At which pressure does the mean nearest-neighbour distance of HfSe2 (CdI2 type) reach 2.6609 Å, within 0.0010 Å? Calculations with PET-OMat-S+D3(BJ) in UPET answer this. Only 0, 1, 2 and 4 GPa are possible as settings for the runs.

At 0 GPa, the first value is 2.6683 Å. The current result is too high, and pressure usually brings the atoms closer together. The search therefore continues with 2 GPa, which gives 2.6539 Å. A straight line through the last two points crosses the target at about 1.0 GPa. Of the available settings, 1 GPa is nearest. It gives 2.6609 Å. This result is close enough to the target, so no further run is needed.